Reaching a target transverse strain in HfO2 (P2_1/c) by varying the strain along [010] under uniaxial stress

We want the strain along [010] under uniaxial stress at which HfO2 (P2_1/c) has a transverse strain of 0.5 %. A deviation of up to 0.1 % is acceptable. The calculations use PET-OMAD-S in UPET 0.3.1. Only the settings -2, -1, +1 and +2 % are open to us.

At +1 %, the first run yields -0.6 %. So far the value is too low. We know that a crystal that is stretched in one direction usually shrinks across it. The search therefore moves to -2 %. The result is 0.9 %.

A linear estimate from the last two runs points to about -1.2 %. The closest setting we can use is -1 %. The result there is 0.5 %. The target was 0.5 %. This result lies within the tolerance, so we stop after three runs.